**Screening crystals that contain lithium by longitudinal speed of sound**

Among 12 crystals that contain lithium, one with a longitudinal speed of sound of 6.674 km/s to within 0.100 km/s is sought. Each candidate in turn is calculated with LDA in Quantum ESPRESSO.

For all candidates, the mean atomic mass is known beforehand. It is listed below.

\begin{tabular}{lrr}
\hline
candidate & structure & mean atomic mass (u) \\
\hline
LiPbH3 & cubic perovskite & 43.4 \\
LiBiF4 & R-3m & 48.7 \\
LiF & rock salt & 13.0 \\
BaLiH3 & cubic perovskite & 29.5 \\
Li4HI3 & Pm-3m & 51.2 \\
Li4IBr3 & Pm-3m & 49.3 \\
Li2Y & cubic Laves & 34.3 \\
LiBr & rock salt & 43.4 \\
LiMg & CsCl type & 15.6 \\
LiPb & CsCl type & 107.1 \\
LiSbTe2 & R-3m & 96.0 \\
Li4H3I & Pm-3m & 19.7 \\
\hline
\end{tabular}

Among crystals that contain lithium, a higher mean atomic mass has mostly gone together with a lower longitudinal speed of sound in earlier results, and the choice of candidates follows this trend.

The search starts with LiBiF4, which gives 3.659 km/s.

Too low a result calls for a lower mean atomic mass. The choice falls on LiF, whose mean atomic mass is 13.0 u, and it gives 7.689 km/s.

A straight line through the last two results suggests a mean atomic mass near 22.0 u. Li4H3I, at 19.7 u, is the nearest remaining candidate and yields 5.053 km/s.

The last two results, joined by a straight line, point to a mean atomic mass of about 15.6 u. The next candidate is LiMg, whose mean atomic mass of 15.6 u comes closest, and it gives 6.227 km/s.

After four runs, the search closes without a crystal of the required kind. The rule applied throughout, together with the values obtained, points to a mean atomic mass between 13.0 u and 15.6 u, yet no remaining candidate lies in that range. Of the computed crystals, LiMg comes nearest, with 6.227 km/s.